# Reaching a target mean nearest-neighbour distance in MoTeSe (P-6m2) through the biaxial strain in the (0001) plane

The task is to find the biaxial strain in the (0001) plane that gives MoTeSe (P-6m2) a mean nearest-neighbour distance of 2.6466 Å within 0.0020 Å. Each run is a rev-vdW-DF2 calculation in VASP 6.6.1. We can run the calculations at -2.4, -1.2, 0, +1.2 and +2.4 % and at no other setting.

At 0 %, the first calculation gives 2.6385 Å.

So far the value is too low. The next setting follows from the fact that stretching a crystal usually moves its atoms apart, which points to +2.4 %. Its result is 2.6554 Å.

Linearly, the last two runs point to about +1.2 %. The nearest setting is +1.2 %, and the calculation there gives 2.6466 Å.

This is close enough to 2.6466 Å, and the search ends after three runs.